The aim here is to find at which biaxial strain in the (0001) plane the minimum direct gap of Ga3InSeS3 (P3m1) comes to 0.86 eV, within 0.03 eV. I answer this with PBE+D3(BJ) calculations in GPAW. Calculations can be carried out only at the following settings: -0.8, 0, +0.8 and +1.6 %.

The initial calculation at +0.8 % resulted in 0.96 eV. With the result above the target and no direction yet known, I tried +1.6 % next, which gave 0.79 eV. For the adjacent settings +0.8 % and +1.6 %, the results enclose 0.86 eV but remain outside the tolerance. I found the closest agreement for +1.6 %, with 0.79 eV. Linear interpolation between +0.8 % and +1.6 % suggests that the target corresponds to about +1.27 %.